At which strain along [11-20] under uniaxial stress does the band gap of Ge4SnTe4S (R3m) reach 0.54 eV, within 0.01 eV? This section answers the question with rev-vdW-DF2 calculations in VASP. Calculations are available only at 0, +0.5, +1 and +1.5 %.

The search starts at 0 %, where the result is 0.57 eV. A value that is too high at the extreme setting of the range leaves only one direction open. The search continued with +1 % and obtained 0.50 eV.

A straight line through the last two runs reaches the target at about +0.43 %. The nearest available setting is +0.5 %, which gives 0.54 eV. With this result inside the tolerance, the search is complete.